### Matching a set value of longitudinal speed of sound in a screen of crystals of three elements

It was to be determined which of 13 crystals of three elements has a longitudinal speed of sound of 10.60 km/s within 0.20 km/s. Candidates were calculated one after the other using VASP at the RPBE level. For each candidate, the mean nearest-neighbour distance was determined in earlier calculations. These values are listed in the following table.

| candidate | mean nearest-neighbour distance (Å) |
|---|---|
| Al2RhIr (P4/mmm) | 2.6152 |
| Ga3BAs4 (P-43m) | 2.3055 |
| Zn2TeSe (P3m1) | 2.5717 |
| Al3As2P (I-4m2) | 2.4554 |
| Sc3AlN4 (Pm-3m) | 2.2338 |
| ScAl3N4 (Pm-3m) | 2.1218 |
| NaLaO2 (I4_1/amd) | 2.4661 |
| ScAlN2 (P4/mmm) | 2.1795 |
| Sc2TeO2 (I4/mmm) | 2.3685 |
| WPN (P3m1) | 1.8549 |
| Ga3AlAs4 (P-43m) | 2.5055 |
| Al4AsP3 (P-43m) | 2.4159 |
| TiSnO4 (Cmmm) | 2.0166 |

The selection is guided by earlier results for crystals of three elements, in which a larger mean nearest-neighbour distance mostly went with a lower longitudinal speed of sound.

A first calculation for Sc3AlN4 gave 9.82 km/s.

The value falls short of the target. Accordingly, ScAlN2, whose mean nearest-neighbour distance is smaller at 2.1795 Å, was calculated next and yielded 10.17 km/s.

A linear estimate from the last two results indicated a mean nearest-neighbour distance of about 2.1128 Å. The nearest remaining candidate, ScAl3N4 (2.1218 Å), yielded 10.68 km/s.

This crystal meets the tolerance and is recorded as the result of the search, which required three runs.